## Step by step: choosing the biaxial strain in the (001) plane for a wanted density in MgZnSn4O10 (Amm2)

In this example we wanted to know at which biaxial strain in the (001) plane the density of MgZnSn4O10 (Amm2) reached 5.47 g/cm³, within 0.01 g/cm³. We answered this with PET-OMat-S calculations in UPET. We could only run calculations at -2, -1, 0, +1 and +2 %, so we limited the search to these settings.

As a starting point we chose 0 %. The result was 5.53 g/cm³. At this point the value was too high. We knew that stretching a crystal usually lowers its density, so we chose +1 % as the next setting, on the side that this pointed to. It gave 5.46 g/cm³. The value lay within the tolerance, and the search was complete after two runs.